Finding a crystal with the wanted ionisation energy among films with (11-20) faces

Out of 12 films with (11-20) faces, I wanted one whose ionisation energy came to 6.987 eV within 0.070 eV. I ran r2SCAN calculations in the unnamed code, one candidate after another.

The table below lists the band gap of each candidate, taken from earlier calculations.

| candidate | crystal structure | film | band gap (eV) |
|---|---|---|---|
| GaIn2As3(11-20) | P3m1 | 6.4 Å | 0.7 |
| NaTaO3(11-20) | R3c | 5.5 Å | 4.4 |
| Al4GaAs4P(11-20) | R3m | 8.0 Å | 1.5 |
| Al2O3(11-20) | R-3c | 4.8 Å | 3.7 |
| GaCdSbSe(11-20) | R3m | 15.1 Å | 1.2 |
| Mg2CdHgTe4(11-20) | P3m1 | 6.9 Å | 2.2 |
| ZnSnSbAs(11-20) | R3m | 4.3 Å | 0.9 |
| CoAs2O6(11-20) | P-31m | 9.6 Å | 1.3 |
| Ga2AsP(11-20) | R3m | 9.8 Å | 1.1 |
| CsIBr2(11-20) | R-3m | 6.4 Å | 2.3 |
| Si2Ge3Sn(11-20) | P3m1 | 4.0 Å, H-capped | 2.3 |
| K4ZnP2(11-20) | R-3m | 8.4 Å | 0.6 |

Among films with (11-20) faces, earlier results showed band gap and ionisation energy mostly rising together: a larger band gap usually meant a higher ionisation energy. This guided the choice.

The search began with ZnSnSbAs(11-20), for which I got 5.098 eV.

Too low, so I moved to a larger band gap and tried CsIBr2(11-20), whose band gap is 2.3 eV. The result was 6.443 eV.

The result was below the target, so the next candidate needed a larger band gap. I chose Al2O3(11-20) (3.7 eV), which gave 6.965 eV.

With this crystal inside the tolerance, the search was complete after three runs.